## Longitudinal speed of sound of crystals with the zinc-blende structure: screening for a target value

One candidate at a time, PET-OMat-S calculations in UPET 0.3.1 are used to find which of 11 crystals with the zinc-blende structure reaches a longitudinal speed of sound of 6.75 km/s, to within 0.10 km/s. Earlier calculations give the mean nearest-neighbour distance of all candidates. They are collected in the following table.

| candidate | mean nearest-neighbour distance (Å) |
|---|---|
| ZnTe | 2.6772 |
| CdS | 2.5705 |
| GeSn | 2.6907 |
| CuSe | 2.3784 |
| CoN | 1.8399 |
| GaBi | 2.8025 |
| CdSe | 2.6879 |
| GaSb | 2.6914 |
| HgTe | 2.8878 |
| CdTe | 2.8696 |
| MgS | 2.4665 |

The selection was guided by earlier results for crystals with the zinc-blende structure, according to which those with a larger mean nearest-neighbour distance mostly have a lower longitudinal speed of sound.

1. The first candidate is CdS. Its longitudinal speed of sound comes out as 4.12 km/s.
2. Below target, hence a candidate with a smaller mean nearest-neighbour distance: CoN (mean nearest-neighbour distance 1.8399 Å) gives 6.71 km/s.

This result meets the target of 6.75 km/s, so the crystal sought has been found, after two runs.